**Identifying, among crystals that contain copper, a crystal of given Debye temperature**

Among 9 crystals that contain copper, one with a Debye temperature of 261.0 K to within 5.0 K is sought. Candidates are calculated one after another, using PBEsol in the unnamed code.

Values of volume per atom for the candidates, as obtained in earlier calculations, are collected below.

```
candidate,structure,volume per atom (Å³)
Sc2InCu3O6,C2/m,12.9
Zr2Ti2CuAg,P4mm,17.7
Cu2AgPt,P4mm,13.6
AlGaCu2O4,P2/m,10.4
Cu2HgSiSe2S2,Fmm2,20.4
LuYCu2,Heusler,19.3
GaCu3N,Pm-3m,12.0
BaCuTe2,P4/nmm,29.4
BeCu2GeTe3Se,P1,23.6
```

Earlier results show that for crystals that contain copper the Debye temperature is mostly lower when the volume per atom is larger. The choice of candidates follows this trend. The search begins with BaCuTe2, which gives 172.6 K. The result is too low. The next candidate therefore has a smaller volume per atom: BeCu2GeTe3Se, at 23.6 Å³, which gives 261.4 K. This lies within the tolerance, which identifies this crystal as the one sought.